The search covers 12 crystals of space group I4_1/a, looking for one with a minimum optical phonon frequency of 21 cm⁻¹, within 4 cm⁻¹. Each candidate is calculated separately with PBEsol in the unnamed code.

The mean atomic mass of every candidate is already known and listed below.

```
candidate  mean atomic mass (u)
Li4AsH                    17.28
WPbSe4                   117.82
SrWO4                     55.91
NbBiO4                    60.98
HfGeO4                    52.52
BaWO4                     64.19
Li4HN                      7.13
LuNbO4                    55.31
TiGeO4                    30.75
CaWO4                     47.99
ZrHfO4                    55.62
HfGeSe4                   94.50
```

Earlier results for crystals of space group I4_1/a show that those with a higher mean atomic mass mostly have a lower minimum optical phonon frequency. This guides the choice of the next candidate.

1. We begin with CaWO4. Its minimum optical phonon frequency comes out as 77 cm⁻¹.
2. That is too high, so the next candidate should have a higher mean atomic mass: BaWO4, at 64.19 u. It gives 59 cm⁻¹.
3. A linear estimate from the last two results points to a mean atomic mass near 98.39 u. The closest remaining candidate is HfGeSe4, with 94.50 u, and its result is 51 cm⁻¹.
4. The value is above the target, so the next choice is WPbSe4, with a higher mean atomic mass of 117.82 u, and it gives 21 cm⁻¹.

That matches the target of 21 cm⁻¹ within the tolerance, so the search ends with this crystal.